The task was to find the biaxial strain in the (001) plane that brought the mean nearest-neighbour distance of ZrNbN2 (P4/mmm) to 2.231 Å, within 0.003 Å. Each run was a MACE-MPA-0 calculation done in MACE. We could only run calculations at 0, +1.2, +2.4 and +3.6 %, so we limited the search to these settings.

The first run, at 0 %, gave 2.264 Å. We had started at one end of the range, and the result there was already too high. Because no setting lay further out on that side, the search could only continue in the other direction. The next run used +2.4 % and returned 2.239 Å.

Using a linear estimate from the last two runs, we expected the target at about +3.2 %. The run at +3.6 %, the nearest available setting, gave 2.225 Å. No available setting gave a value within the tolerance. The target of 2.231 Å was between the results for +2.4 % and +3.6 %, and since these two were neighbours, there was nothing left to test between them. We recorded +3.6 % as the closest, with 2.225 Å, and noted that a straight line between the two results crossed the target at about +3.1 %.

The following table summarizes each run described above, from the first to the last.

```
strain (%)  mean nearest-neighbour distance (Å)
0                                         2.264
2.4                                       2.239
3.6                                       2.225
```